### Picking a candidate from crystals of space group P-4m2 that contain tellurium by effective electron mass

Which of these 9 crystals of space group P-4m2 that contain tellurium has an effective electron mass of 0.05 mₑ, to within 0.01 mₑ? We find out by calculating candidates one after another with r2SCAN in VASP. For each candidate, the minimum direct gap from earlier calculations is listed below.

```
candidate    minimum direct gap (eV)
MgZn2CdTe4                     1.712
Mg2TeS                         2.274
In3AgP2Te2                     0.297
Cd2TeSe                        0.915
NaIn3P2Te2                     0.869
KIn3P2Te2                      0.760
MgZn2PbTe4                     1.750
Al3CuAs2Te2                    1.084
MgCdTe2                        1.996
```

Earlier work on crystals of space group P-4m2 that contain tellurium gives a useful rule of thumb: larger minimum direct gap, mostly larger effective electron mass. That is what steers the next pick. We start with Al3CuAs2Te2. Its effective electron mass is 0.38 mₑ. Above target, so on to In3AgP2Te2, where the minimum direct gap is smaller (0.297 eV). It gives 0.05 mₑ. This is the crystal we were looking for, so the search stops after two runs.